Target density for ScInN2 (P-4m2): search over biaxial strain in the (001) plane

For ScInN2 (P-4m2), the biaxial strain in the (001) plane giving a density of 5.402 g/cm³ within 0.006 g/cm³ is located by calculations with LDA in CP2K. Calculations are available only at the following settings: -2, -1, 0, +1 and +2 %.

The first run, at 0 %, gives 5.369 g/cm³. It is known that stretching a crystal usually lowers its density. As the value was too low, the search moved to -1 %, and the result was 5.399 g/cm³. This lies within the tolerance of the target value, and the search ends here.